Among 11 crystals of space group R3 that contain germanium, a crystal with a formation energy of -0.51 eV/atom, within 0.10 eV/atom, is sought. Each candidate is calculated in turn with PBE using CP2K 2026.2. Values of volume per atom for all candidates are available from previous calculations:

```json
[
  {"candidate": "Al2GeSnO6", "volume per atom (Å³)": 10.7},
  {"candidate": "Ru4Si3Ge", "volume per atom (Å³)": 13.7},
  {"candidate": "Ti3V3GaGe", "volume per atom (Å³)": 14.9},
  {"candidate": "Mg2HfGeO6", "volume per atom (Å³)": 11.0},
  {"candidate": "Mg2TiGeO6", "volume per atom (Å³)": 10.5},
  {"candidate": "TiZn2GeO6", "volume per atom (Å³)": 10.3},
  {"candidate": "MgGeSn2O6", "volume per atom (Å³)": 12.9},
  {"candidate": "Zn2GePbO6", "volume per atom (Å³)": 11.5},
  {"candidate": "HfZn2GeO6", "volume per atom (Å³)": 10.9},
  {"candidate": "Si7Ge", "volume per atom (Å³)": 18.8},
  {"candidate": "SiGe7", "volume per atom (Å³)": 21.8}
]
```

As a guide, earlier data on crystals of space group R3 that contain germanium show that the formation energy is mostly higher for those whose volume per atom is larger.

1. The first candidate is Al2GeSnO6, with a calculated formation energy of -1.96 eV/atom.
2. With the result too low, the search turns to a larger volume per atom. Ti3V3GaGe, with 14.9 Å³, gives -0.27 eV/atom.
3. Drawing a straight line through the two latest results gives a volume per atom of roughly 14.3 Å³. Among the candidates left, Ru4Si3Ge (13.7 Å³) is closest and gives -0.50 eV/atom.

The search ends here, since this crystal meets the target within the tolerance.